Target: a maximum zone-centre phonon frequency without LO shift of 416 cm⁻¹ for TaNbP2 (P-6m2), within 2 cm⁻¹. The pressure is varied in r2SCAN runs with the unnamed plane-wave code. Calculations can be done at 0, 4, 8 and 16 GPa and at no other settings.

At 0 GPa, the first run gives 398 cm⁻¹.
The opening run took the outermost setting and fell short of the target. This leaves a single direction open. Moving to 4 GPa gives 410 cm⁻¹.
Still short of the target, the search goes further to 8 GPa: 421 cm⁻¹.
The search ends without a match. Of 4 GPa and 8 GPa, whose results enclose the target 416 cm⁻¹, 8 GPa is closer with 421 cm⁻¹, but still outside tolerance. A linear estimate places the target at about 6.2 GPa.